The question here is which of 9 crystals of space group C222 has a minimum direct gap of 0.57 eV, within 0.10 eV. The minimum direct gap is calculated with LAK in VASP 6.6.1, one candidate at a time. All structures were first relaxed with PBE and then used as they were.

For each candidate, the mean atomic mass is known in advance, as listed here.

| candidate | mean atomic mass (u) |
|---|---|
| WMo2Si6 | 60.47 |
| HfTiGe2O8 | 41.63 |
| Sn2Se6C | 80.36 |
| Zr2HfTiS8 | 55.44 |
| AlIn4BAs6 | 78.88 |
| ZrHfTi2O8 | 41.12 |
| AlGaIn4As6 | 83.79 |
| Ti2GeO6 | 29.37 |
| Zr2GeO6 | 39.01 |

Earlier results help here. Among crystals of space group C222, those whose mean atomic mass is higher mostly have a minimum direct gap that is smaller, and this guides the choice.

We begin with Ti2GeO6, which gives 4.26 eV.

Being above the target, this points to a higher mean atomic mass, so we try AlIn4BAs6 at 78.88 u. It yields 0.66 eV.

That settles the search: this crystal is the one that was looked for.